Density of Sn4SeS7 (Pm) as a function of strain along [100] under uniaxial stress

Target: a density of 4.762 g/cm³ ± 0.006 g/cm³ for Sn4SeS7 (Pm). Setting varied: strain along [100] under uniaxial stress. Method: PBE+D3(BJ) in VASP 6.6.1. Runs are available only at -3, -1.5, 0, +1.5 and +3 %.

A first calculation at +1.5 % yields 4.663 g/cm³. Because stretching a crystal usually lowers its density, a value that is too low calls for a move toward 0 %. That run gives 4.693 g/cm³.

A straight line through the last two runs reaches the target at about -3.5 %. The nearest available setting, -3 %, gives 4.758 g/cm³. The search is complete after three runs, since this value is within the tolerance.

The complete set of runs, in the order they were made, appears in the table below.

```
strain (%),density (g/cm³)
1.5,4.663
0,4.693
-3,4.758
```